Using revPBE+D3(BJ) in VASP, we go through 14 crystals that contain nitrogen one by one, looking for a volume per atom of 5.75 Å³ within 0.20 Å³. The mean atomic mass of each candidate is known beforehand and is shown below.

```
candidate          mean atomic mass (u)
Ta2N (CdI2 type)                 125.30
BN (zinc blende)                  12.41
TaN (rock salt)                   97.48
AlN (zinc blende)                 20.49
BN (P6_3/mmc)                     12.41
BN (wurtzite)                     12.41
GaN (zinc blende)                 41.87
AlN (rock salt)                   20.49
HfN (rock salt)                   96.25
BN (R3m)                          12.41
TaN (NiAs type)                   97.48
TaN (P-62m)                       97.48
TiN (rock salt)                   30.94
AlN (wurtzite)                    20.49
```

Earlier results for crystals that contain nitrogen show that those with a higher mean atomic mass mostly have a larger volume per atom, which helps choose where to look next. To start, we calculate TaN (rock salt) and get 10.46 Å³. Being too high, this points towards a lower mean atomic mass. The candidate BN (zinc blende), with a mean atomic mass of 12.41 u, gives 5.84 Å³. That fits the target of 5.75 Å³, so this crystal is the answer.